## Screening of crystals that contain lithium by volume per atom

A search was made among 16 crystals that contain lithium for a volume per atom of 9.5 Å³, within 0.1 Å³, with each candidate calculated in turn using PBE+U in VASP 6.6.1. For all candidates, the mean atomic mass was available beforehand. The values are listed below.

```
candidate     structure  mean atomic mass (u)
Li2MnSi2O6         C2/c                 20.09
Li10CoSn3O12         C2                 26.02
LiMnNiO4           Imma                 26.37
LiCrGe3O8            Pc                 31.14
Li2MnAgO3      P4_2/mnm                 32.10
Li2EuGaF7          Imma                 33.50
Li2VF6         P4_2/mnm                 19.87
LiGdMo2O8          P2/c                 40.34
Li2MgNiF7          Imma                 20.90
LiFeCO4            Pnma                 19.83
Li3NiB3O7           P-1                 16.00
LiMn6Ag2F18        P321                 33.12
Li3Ni2BiO6         C2/m                 36.93
LiV4Bi5O18           Cm                 55.13
NaLi2NiF6        P2_1/c                 20.96
Li2MnFeO4          C2/c                 23.58
```

For crystals that contain lithium, previous results indicated that the mean atomic mass and the volume per atom mostly rose together, those with a higher mean atomic mass having a larger volume per atom. This informed the selection.

The search began with LiMn6Ag2F18, which gave a volume per atom of 13.1 Å³. To lower the result, a candidate with a lower mean atomic mass was selected, namely Li3NiB3O7 (16.00 u). It gave 9.6 Å³. The crystal was therefore the one sought, and the search concluded.